# Pressure needed for a given lattice parameter a in LuScAl2O6 (P2_1/c)

Runs with PET-MAD-S 1.6 in UPET are used to find the pressure at which LuScAl2O6 (P2_1/c) reaches a lattice parameter a of 8.29 Å. A deviation of up to 0.03 Å is accepted. We can run at 0, 3, 6, 9 and 12 GPa. No other settings are possible.

First run: at 6 GPa, the value is 8.02 Å. The value so far is too low. We know that pressure usually shortens the lattice parameters. This points to 0 GPa as the next setting. It gives 8.28 Å. This is within the tolerance of the target, 8.29 Å. The search ends here, after two runs.